Which of these 13 crystals that contain antimony has a density of 5.39 g/cm³, to within 0.20 g/cm³? To find out, we calculate the density for one candidate at a time, using LDA in VASP.

The table below lists the mean atomic mass of each candidate, which is already known:

```
candidate             structure  mean atomic mass (u)
Bi2SbSe3                  P-3m1                   129
ErNiSb             half-Heusler                   116
Ga5Sb4As                 P4/mmm                    91
TaVSb2O10                    Cm                    45
Ba4BiSb                    I4mm                   147
NaSbO3         cubic perovskite                    39
MgSb                       Pbca                    73
Al6Sb5As                   P3m1                    70
In2SbP                    P-4m2                    96
Cs8Mg4Sb3AsI4                P1                   105
Al4Sb2AsP                   I-4                    57
Cu3Au3Sb2                  Pmm2                   128
AlGa3SbP3                  Pmm2                    56
```

Earlier results for crystals that contain antimony show that those with a higher mean atomic mass mostly have a higher density as well. We can use this to guide our choice among the candidates. We start with ErNiSb, whose density comes out as 9.70 g/cm³. The result is above the target. Moving to a lower mean atomic mass leads to Al4Sb2AsP, whose mean atomic mass is 57 u. The calculation gives 3.84 g/cm³. A straight line through the last two results puts the target at a mean atomic mass of about 73 u. Of the candidates left, MgSb comes nearest, with 73 u, and it gives 4.44 g/cm³. A linear estimate from the last two results suggests a mean atomic mass of about 98 u. Among the crystals still left, In2SbP is nearest, at 96 u. Its result is 5.47 g/cm³. We can stop here: this crystal meets the target of 5.39 g/cm³.